This search covers 8 point defects in crystals that contain fluorine. The aim is a defect formation energy of 5.270 eV, within 0.200 eV, calculated with r2SCAN in the unnamed code, one crystal after another. For each candidate, the maximum shift of a host atom is already known from earlier calculations. The table collects these values.

| candidate | crystal structure | defect | max. shift of a host atom (Å) |
|---|---|---|---|
| RbAsF6 | R-3 | F vacancy, cell of 23 atoms | 0.19 |
| BaAlGeF | P4/nmm | F vacancy, cell of 31 atoms | 0.19 |
| Cs2PtCl3F3 | Fmm2 | Cl vacancy (site 2 of 2), cell of 35 atoms | 0.19 |
| KMgF3 | cubic perovskite | F vacancy, cell of 39 atoms | 0.04 |
| Na2BrF | R-3m | Na vacancy, cell of 51 atoms | 0.35 |
| NaMgF3 | Pnma | O interstitial, cell of 41 atoms | 1.08 |
| ZnF2 | Pbcn | F vacancy, cell of 23 atoms | 0.22 |
| KBe2BO3F2 | R32 | K vacancy, cell of 35 atoms | 0.18 |

Within point defects in crystals that contain fluorine, earlier results show that a larger maximum shift of a host atom mostly means a lower defect formation energy. The search relies on this rule for these crystals only.

First candidate: the F vacancy in BaAlGeF. Its defect formation energy comes out at 5.874 eV.

The result lies above the target. Next is the Na vacancy in Na2BrF, whose maximum shift of a host atom is larger (0.35 Å), and it yields 3.780 eV.

From the last two results, a straight line places the target at a maximum shift of a host atom of about 0.24 Å. The F vacancy in ZnF2, with 0.22 Å, lies closest and yields 5.783 eV.

The search ends with no match after three runs. Judging by the results and the guiding rule, the wanted maximum shift of a host atom lies between 0.22 Å and 0.35 Å, but the untried candidates offer nothing there. The best result remains 5.783 eV for the F vacancy in ZnF2.